Among 9 crystals that contain germanium, is there one whose band gap comes to 2.6 eV, within 0.1 eV? The band gap of each candidate is worked out in turn, using HSE03 in the unnamed code. Before any of these values were calculated, the structures were relaxed using PBE. The table below gives the mean atomic mass, already known, for each of the candidates.

```
candidate           mean atomic mass (u)
Ge3PbO8 (Cmmm)                      46.1
Si3GeO8 (C2/m)                      23.7
Ge3TeS2 (P-3m1)                     68.3
Ge3As4 (P6_3/m)                     73.9
Cs4TiGeCl12 (R-3m)                  59.9
Hf3GeO8 (C2/m)                      61.3
GeO2 (C2/m)                         34.9
SiGe3 (Cm)                          61.5
Cu2GePbO4 (P-3m1)                   58.9
```

Earlier results for crystals that contain germanium show that those with a higher mean atomic mass mostly have a smaller band gap, which helps to guide the choice. The first candidate is Si3GeO8, with a band gap of 5.3 eV. Since the value is above the target, a crystal with a higher mean atomic mass comes next. Ge3PbO8, whose mean atomic mass is 46.1 u, yields 1.4 eV. A straight line through the last two results puts the target at a mean atomic mass of about 39.2 u. The nearest of the remaining candidates is GeO2, at 34.9 u, and it gives 2.9 eV. The search ends here without a match. Judging by the results so far and the rule that steered the search, the crystal we are after should have a mean atomic mass between 34.9 u and 46.1 u, yet none of the candidates still untried falls in that window. The nearest result came from GeO2, at 2.9 eV.